The question here is at which pressure the change in volume per atom of NbAl4Mo (P2) reaches -5.146 %, to within 0.200 %. We answer it with PBE calculations in the unnamed plane-wave code. Keep in mind that the search is limited to the settings 2.5, 5, 7.5 and 10 GPa, because runs can only be carried out at these.

The first run, at 2.5 GPa, gives -1.847 %. With the starting setting at one extreme and its result too high, the remaining options all lay in one direction. Following that direction, 7.5 GPa was run next and gave -5.081 %. That is close enough to the target of -5.146 %, and no further runs were needed. In total the search took two runs.